## Target elastic constant C11: a search among crystals of space group P3m1

We are looking among 10 crystals of space group P3m1 for one with an elastic constant C11 of 652 GPa, give or take 20 GPa. Candidates are calculated one by one with PBEsol in the unnamed code.

For each candidate, the formation energy from earlier calculations is listed below.

```
candidate	formation energy (eV/atom)
Mg2ZnCdO4	-1.921
Si4SnC5	0.045
TiMo3CN3	-0.779
Si2Ge3C	0.395
TaSi3C4	-0.067
SiGe2Sn3	0.068
GaIn5P6	-0.215
ZrMo3CN3	-0.697
NbMo3CN3	-0.681
Si4GeC5	-0.134
```

For crystals of space group P3m1, earlier results point to a trend: as the formation energy goes up, the elastic constant C11 mostly goes down. So a higher formation energy suggests a lower elastic constant C11, and we pick accordingly.

1. Starting with TaSi3C4, we get an elastic constant C11 of 433 GPa.
2. Below target, so on to ZrMo3CN3, where the formation energy is lower (-0.697 eV/atom). It gives 584 GPa.
3. A straight line through the last two results puts the target at a formation energy of about -0.981 eV/atom. Of the crystals left, TiMo3CN3 comes nearest, at -0.779 eV/atom, and it gives 632 GPa.

This crystal fits the requirement, which wraps up the search after three runs.